**Screening crystals of space group Pm-3m for a target maximum zone-centre phonon frequency without LO shift**

Among 14 crystals of space group Pm-3m, the search looks for one whose maximum zone-centre phonon frequency without LO shift comes to 578.97 cm⁻¹, give or take 30.00 cm⁻¹, calculating candidates one by one with SevenNet-l3i5 in SevenNet. What earlier calculations tell us about the volume per atom of the candidates is summarised in this table.

| candidate | volume per atom (Å³) |
|---|---|
| La3InO | 26.752 |
| LaB6 | 10.251 |
| Y3TiN4 | 13.606 |
| Al3NiN | 11.867 |
| La3ScO | 26.431 |
| Mg4N | 16.580 |
| ZnSn3O4 | 15.204 |
| V4CN3 | 8.788 |
| La3ZrO | 26.273 |
| BaB6 | 11.187 |
| W3SnC | 15.292 |
| Sc3CuO | 16.165 |
| VAl3N | 12.893 |
| CoRu3Si8 | 14.725 |

Among crystals of space group Pm-3m, the volume per atom and the maximum zone-centre phonon frequency without LO shift tend to move in opposite directions in earlier results, so a larger volume per atom points to a lower maximum zone-centre phonon frequency without LO shift. This helps decide where to look.

The first candidate is BaB6, and its maximum zone-centre phonon frequency without LO shift comes out at 1088.73 cm⁻¹. Being too high, the result points towards a larger volume per atom, so Sc3CuO is tried next. Its volume per atom is 16.165 Å³, and it yields 391.06 cm⁻¹. A straight line through the last two results puts the target at a volume per atom of about 14.824 Å³. Of the crystals left, CoRu3Si8 comes closest with 14.725 Å³, and it gives 368.19 cm⁻¹. The result for CoRu3Si8 does not follow the rule of thumb and ends up further from the target. Clearly the volume per atom is not everything, and the search proceeds. Since the value is below the target, the search moves to a crystal with a smaller volume per atom, namely Al3NiN (11.867 Å³), which gives 562.44 cm⁻¹. This is within the tolerance of the target value, so this crystal is the answer.